# Tuning the minimum direct gap of Ca2SiO4 (Pnma) through the biaxial strain in the (001) plane

To find the biaxial strain in the (001) plane at which Ca2SiO4 (Pnma) attains a minimum direct gap of 6.29 eV, within 0.01 eV, we performed a series of HSE06@PBE calculations with GPAW. The crystal structures used in these calculations had been relaxed beforehand with r2SCAN. Since runs are possible only at -4.5, -3, -1.5 and 0 %, the answer is restricted to these values.

We began at 0 %, where the calculation yields 6.10 eV. The opening run used an extreme setting and fell short of the target. This left settings on only one side to test, so -1.5 % was tried next and yielded 6.17 eV. A straight line through the last two results reaches the target at about -4.1 %. The nearest available setting is -4.5 %, which gives 6.29 eV. This is close enough to the target of 6.29 eV to fall within the tolerance, which ended the search.

The runs described above are summarized in the following table in the sequence in which they were made.

\begin{tabular}{lr}
\hline
strain (\%) & minimum direct gap (eV) \\
\hline
0 & 6.10 \\
-1.5 & 6.17 \\
-4.5 & 6.29 \\
\hline
\end{tabular}